The question was at which biaxial strain in the (001) plane Al3B5C (Amm2) would have an in-plane stress of 5.7 GPa, to within 1.0 GPa. Calculations with PET-OMAD-S in UPET 0.3.1 were used to answer it. Because runs were possible at -3, -1.5, +1.5 and +3 % only, the search was restricted to this set of settings.

I started at -3 %, which gave -14.8 GPa. At this point the value was too low. From physics, more stretching needs more tensile stress. Following this, +1.5 % was run next and gave 6.3 GPa.

This met the target of 5.7 GPa within the tolerance, so the search was complete. From an interpolation between the runs, exactly 5.7 GPa would be reached at about +1.37 %.